Finding a crystal with a target minimum direct gap among crystals of space group C2/m

Our target is a minimum direct gap of 1.452 eV, with a tolerance of 0.100 eV, somewhere among 10 crystals of space group C2/m. We calculate the candidates one by one with r2SCAN in VASP 6.6.1. The table below lists the volume per atom of every candidate, as known from earlier calculations.

| candidate | volume per atom (Å³) |
|---|---|
| La2AlBiO6 | 13.748 |
| Pb8TeSe7 | 30.120 |
| HfTi2SiO8 | 10.177 |
| LiPSe2 | 21.687 |
| Si2GeSnO8 | 9.193 |
| Sr2CuAuO4 | 15.091 |
| AlGaS3 | 18.906 |
| LiGaSiO4 | 9.405 |
| ScCN | 11.732 |
| Mg3SnPb2Se6 | 24.654 |

In earlier results for crystals of space group C2/m, the minimum direct gap has mostly been smaller where the volume per atom is larger, so the volume per atom serves as a guide for picking candidates. The search begins with Pb8TeSe7, whose minimum direct gap is 0.619 eV. That is too low, so the next candidate has a smaller volume per atom: Mg3SnPb2Se6, with 24.654 Å³. It gives 1.123 eV. Fitting a straight line to the last two results places the target at a volume per atom of about 21.086 Å³. LiPSe2, at 21.687 Å³, is the closest of those left, and its result is 0.246 eV. With LiPSe2, the value moved away from the target instead of toward it. The volume per atom alone does not decide the outcome, and we continue. Since the value is too low, we pick Sr2CuAuO4, whose volume per atom is smaller at 15.091 Å³. The calculation gives 1.362 eV. Since this matches 1.452 eV within the tolerance, the search ends with this crystal.